# Locating the strain along [0001] under uniaxial stress at which Mg2Cd2HgS5 (R3m) attains a given mean nearest-neighbour distance

For Mg2Cd2HgS5 (R3m), the question is which strain along [0001] under uniaxial stress brings the mean nearest-neighbour distance to 2.482 Å, within 0.001 Å. This is answered by calculations with PBEsol in VASP 6.6.1. Runs are limited to -2.25, -1.5, -0.75 and 0 %, and no intermediate settings are available.

The initial calculation at 0 % yields 2.485 Å.

So far the value is too high. It is known that stretching a crystal usually moves its atoms apart. The search therefore moves to -1.5 %, which gives 2.479 Å.

From the last two runs, a linear estimate puts the target at roughly -0.75 %. The run at -0.75 %, the nearest available setting, gives 2.482 Å.

The result is within the tolerance of the target value, so no further runs are needed.